Suppose we need an elastic constant C11 of 92.1 GPa, within 2.0 GPa, and have 13 crystals that contain mercury to choose from. Using SevenNet-0 in SevenNet, we calculate the elastic constant C11 of one candidate after another.

Earlier calculations give the volume per atom of each candidate:

| candidate | volume per atom (Å³) |
|---|---|
| MgHgBi (half-Heusler) | 28.849 |
| CuAgHgSnTe4 (I-4) | 32.980 |
| Mg2Hg3SeS4 (R3m) | 26.241 |
| Ag2HgSiTe4 (I-42m) | 32.508 |
| ZnHg2S3 (P3m1) | 24.689 |
| MgHg7O8 (P3m1) | 17.602 |
| LaGaHg (P-6m2) | 25.639 |
| Hg6SeS5 (P3m1) | 27.740 |
| Mn2HgTe2Se (P3m1) | 31.107 |
| ZnCd2HgTe4 (P3m1) | 34.746 |
| MgHgS2 (R-3m) | 24.828 |
| Mg5HgO6 (P-6m2) | 12.737 |
| Mg3HgSeS3 (P3m1) | 24.853 |

For crystals that contain mercury, earlier results suggest that the elastic constant C11 is mostly lower when the volume per atom is larger. We let this guide the search.

Starting with Mg3HgSeS3, we get an elastic constant C11 of 69.2 GPa.

That is too low, so the next crystal should have a smaller volume per atom: MgHg7O8, with 17.602 Å³. It gives 92.0 GPa.

This is the crystal we were looking for.